The target here is a mean nearest-neighbour distance of 1.873 Å for SiC (wurtzite), accepted within 0.001 Å. Runs at different values of the strain along [11-20] under uniaxial stress are calculated with PBEsol in VASP 6.6.1 until one meets it. No run can be made at settings other than -1.5, -1, -0.5 and 0 %.

At 0 %, the first calculation gives 1.884 Å. The current result is too high. Since stretching a crystal usually moves its atoms apart, the next setting is chosen on the side that corrects this, which is -1 %. It gives 1.877 Å. From the last two runs, a linear estimate puts the target at about -1.57 %. The run is made at -1.5 %, the nearest available setting, and gives 1.873 Å. With this result inside the tolerance, the workflow stops, having used three runs in total.

Here is the complete set of runs from this workflow, arranged by the order of execution.

| strain (%) | mean nearest-neighbour distance (Å) |
|---|---|
| 0 | 1.884 |
| -1 | 1.877 |
| -1.5 | 1.873 |